Finding the right band gap among crystals of 5 elements

To find which of 13 crystals of 5 elements reached a band gap of 2.833 eV, within 0.090 eV, candidates were calculated singly with HSE06 in the unnamed code. The known mean atomic mass of the candidates is shown in the following table.

\begin{tabular}{lr}
\hline
candidate & mean atomic mass (u) \\
\hline
CdCuAgGeTe4 (I-4) & 108 \\
Li2SeC2SN2 (Pm) & 22 \\
CuAgHgSiTe4 (I-4) & 114 \\
ZnCu2SnSe3S (Cm) & 73 \\
MgMnCu4Si2S8 (Pm) & 40 \\
BaCaInRuO6 (F-43m) & 49 \\
CdAg2SnTe3S (P1) & 108 \\
AlGa3GeSb2Te (Cm) & 85 \\
GaAg2BSe3S (P1) & 71 \\
AlGa2Cd3Bi3Te3 (Cm) & 126 \\
MgCuAgSiSe4 (I-4) & 67 \\
BaSrAgSbO6 (I-4) & 55 \\
AlGa2Cd3Sb3Te3 (Cm) & 104 \\
\hline
\end{tabular}

The choice of candidates drew on a pattern seen earlier in crystals of 5 elements: where the mean atomic mass was higher, the band gap was mostly smaller. The calculation for AlGa2Cd3Bi3Te3, the first candidate, gave 0.000 eV. Since the value was below the target, BaSrAgSbO6 was tried next, with a lower mean atomic mass of 55 u. The result was 2.243 eV. A linear estimate from the last two results pointed to a mean atomic mass of roughly 36 u. The closest candidate left was MgMnCu4Si2S8 (40 u), which gave 2.815 eV. With that result, the search had found its crystal after three runs.